Here I looked for the biaxial strain in the (0001) plane that gives CoCu (P3m1) a volume per atom of 11.66 Å³, allowing a deviation of 0.02 Å³. All runs used PBE in GPAW 26.7.0. Keep in mind that we can only run the calculations at -1, -0.5, 0, +0.5 and +1 %, so the answer has to be one of those settings.

Starting at −0.5 %, the value is 11.42 Å³.

The current result is too low, and stretching a crystal usually gives it more volume. Putting those two together, the next setting to try was +0.5 %. It gave 11.58 Å³.

A straight line through the last two runs reaches the target at about +1.00 %. The nearest setting available is +1 %, which gives 11.66 Å³.

That is within the tolerance, so the search stops here.